At which share of Sb replaced by As does the density of AlIn3Sb4 (Pmm2) reach 5.13 g/cm³, within 0.01 g/cm³? Calculations with AM05 in SIESTA answer the question. Calculations are available only at 0, 37.5, 50, 87.5 and 100 %.

At 50 %, the first calculation gives 5.23 g/cm³.

The result lies above the target. Since one run cannot show the direction, a second one is made at 87.5 %. It yields 5.16 g/cm³.

The last step went the right way but not far enough, so the next run is at 100 %, further on. It gives 5.13 g/cm³.

Since the value is now within the tolerance, no further runs are needed. The search took three runs in all.